Locating the share of Li replaced by Na at which Li2S (antifluorite) reaches a target maximum zone-centre vibration frequency

The question is which share of Li replaced by Na brings the maximum zone-centre vibration frequency of Li2S (antifluorite) to 429 cm⁻¹, within 10 cm⁻¹. Calculations with PBEsol in Quantum ESPRESSO answer it. Runs are available only at 0, 25, 50, 87.5 and 100 %.

Run 1 at 100 % yields 244 cm⁻¹. The first run used the setting at one end of the range, and its value came out too low. That leaves only the settings on one side, so 50 % is tried next. It gives 357 cm⁻¹. The last two runs, joined by a straight line, put the target near 18 %. The run at 25 %, the closest setting available, gives 422 cm⁻¹. The target was 429 cm⁻¹. This result is within tolerance, and the search stops here.